**Searching crystals that contain phosphorus for a given band gap**

Which of 13 crystals that contain phosphorus has a band gap of 0.25 eV, within 0.06 eV? The band gap is calculated with WC in FLEUR MaX-R8.1, one candidate at a time. Atomic positions and cells were first relaxed with PBE.

Each candidate's mean atomic mass, known beforehand, is given below.

| candidate | structure | mean atomic mass (u) |
|---|---|---|
| Al2GaInP4 | P-4m2 | 45 |
| Mn2PI | P-6m2 | 67 |
| Li4Zn4As3P | P-43m | 45 |
| In2SbP | P-4m2 | 96 |
| Al4AsP3 | Amm2 | 34 |
| AlP | zinc blende | 29 |
| AlGaPN | Pmm2 | 35 |
| TaNbP2 | C2 | 84 |
| AlGaInP3 | P3m1 | 51 |
| GaAlP2 | P-4m2 | 40 |
| Ga6As5P | Cm | 69 |
| KNaPbPN | Pmm2 | 63 |
| AlGa2AsP2 | P3m1 | 51 |

In earlier results for crystals that contain phosphorus, mean atomic mass and band gap mostly move in opposite directions. A candidate with a higher mean atomic mass is therefore expected to have a smaller band gap.

First: TaNbP2. Result: 0.00 eV. Below the target. Ga6As5P has a lower mean atomic mass, 69 u, and gives 0.25 eV. That matches 0.25 eV within the tolerance. The search stops after two runs.